The question is at which strain along [11-20] under uniaxial stress the transverse strain of Si5GeSn2 (P3m1) reaches -0.13 %, within 0.03 %. I answered it with MACE-MPA-0 calculations in MACE 0.3.16. The set of possible settings is fixed: -1, -0.5, +0.5 and +1 %.

I started at +1 %, which gives -0.28 %. So far the value is too low. The next setting follows from the fact that a crystal that is stretched in one direction usually shrinks across it, which points to +0.5 %. Its result is -0.14 %. This is close enough to -0.13 %, and the search ends after two runs.